A target minimum direct gap among crystals of three elements

Aim: among 9 crystals of three elements, find one with a minimum direct gap of 3.39 eV, within 0.09 eV. Candidates are calculated one by one with rSCAN in VASP. Earlier calculations already provide the mean nearest-neighbour distances of the candidates, shown here:

```
candidate            mean nearest-neighbour distance (Å)
HfPbO3 (P4mm)                                       2.14
AlSbO4 (P3_221)                                     1.77
Ba4PbO5 (I4/m)                                      2.69
Pb2SeS (C2/m)                                       3.01
LiGaTe2 (I-42d)                                     2.67
SrTiO3 (I4/mcm)                                     2.10
ZrNF (half-Heusler)                                 2.24
Cd3SeS2 (P3m1)                                      2.56
Tl3AsO3 (R3m)                                       2.13
```

Since a larger mean nearest-neighbour distance has mostly meant a smaller minimum direct gap for crystals of three elements in earlier results, the next candidate is picked by its mean nearest-neighbour distance.

The search starts with Ba4PbO5, which gives 2.90 eV.

The result is too low. Next comes Cd3SeS2, whose mean nearest-neighbour distance is smaller (2.56 Å). It gives 1.13 eV.

Against the rule of thumb, Cd3SeS2 lands further from the target. The mean nearest-neighbour distance alone does not decide the result, and the search continues. To go up, the next choice is AlSbO4, whose mean nearest-neighbour distance of 1.77 Å is smaller. It gives 3.45 eV.

The result meets the target of 3.39 eV, which ends the search with this crystal.